**Finding one of the crystals of the Cu3Au type with the wanted density**

Which of 14 crystals of the Cu3Au type has a density of 7.003 g/cm³, within 0.600 g/cm³? To answer this, we calculated the density of the candidates one at a time, with PBE in VASP 6.6.1.

Below, each candidate appears with its mean atomic mass, which was available from the outset.

| candidate | mean atomic mass (u) |
|---|---|
| Al3Pd | 46.84 |
| ScIn3 | 97.35 |
| W3Mo | 161.87 |
| ZrTa3 | 158.52 |
| Ca3S | 38.07 |
| CrMo3 | 84.96 |
| BAs3 | 58.89 |
| TaAs3 | 101.43 |
| Hf3B | 136.57 |
| Os3Mo | 166.66 |
| Ag3Os | 128.46 |
| Rb3Sn | 93.78 |
| Os3Cl | 151.53 |
| CuGe3 | 70.36 |

For crystals of the Cu3Au type, previous results indicate that the density tends to be higher where the mean atomic mass is higher, and the choice of the next candidate followed this trend. For CrMo3, the first candidate, the density turned out to be 9.318 g/cm³. The result was too high. We therefore chose a candidate with a lower mean atomic mass, BAs3 with 58.89 u, and obtained 5.799 g/cm³. From a linear estimate based on the last two results we expected the target near a mean atomic mass of 67.81 u, so we took CuGe3, the closest remaining candidate at 70.36 u, and obtained 6.722 g/cm³. That matches the target of 7.003 g/cm³, and the search was complete.